**Searching crystals of space group R-3m for a given longitudinal speed of sound**

Goal: a longitudinal speed of sound of 8.27 km/s, with a tolerance of 0.20 km/s. Candidates: 12 crystals of space group R-3m. Method: PBE in the unnamed plane-wave code, one crystal per run.

Known from earlier calculations, the volume per atom values of the candidates are as follows.

| candidate | volume per atom (Å³) |
|---|---|
| SrPbCl4 | 29.220 |
| Sc4GaN5 | 11.128 |
| Sc4AlN5 | 10.881 |
| Mg4ZnO5 | 9.730 |
| Ge2SeS | 21.351 |
| Ge2B13 | 9.351 |
| MgS2 | 20.976 |
| In4SiGe3O14 | 10.667 |
| CdPbTe2 | 31.932 |
| TaV2B6 | 8.385 |
| Li4GaBSb2 | 17.282 |
| Sc4InN5 | 11.788 |

For crystals of space group R-3m, a larger volume per atom has mostly come with a lower longitudinal speed of sound in earlier results, and the choice uses this.

CdPbTe2 comes first, with a longitudinal speed of sound of 2.97 km/s. Below target, so Sc4InN5 is chosen for its smaller volume per atom of 11.788 Å³. It yields 8.41 km/s. The search ends here, after two runs. This crystal is the one sought.